# Dependence of the volume per atom of ZrN (rock salt) on the strain along [110] under uniaxial stress

Calculations with PW91, performed in SIESTA, are used to find the strain along [110] under uniaxial stress at which ZrN (rock salt) has a volume per atom of 12.320 Å³, allowing a deviation of 0.008 Å³. Calculations are available only at the settings -1, 0, +1 and +2 %.

Starting at 0 %, the calculation produces 12.217 Å³.
At this stage the value was too low. It is known that stretching a crystal usually gives it more volume. The search therefore turned to +1 %, and the result was 12.269 Å³.
A straight line fitted to the previous two runs crosses the target at about +2.0 %. The next calculation uses the closest available setting, +2 %, and yields 12.322 Å³.
Since this value is within the tolerance of the target value, no further runs are needed.

The table below lists all runs described above, in the order in which they were carried out.

```
strain (%)  volume per atom (Å³)
0                         12.217
1                         12.269
2                         12.322
```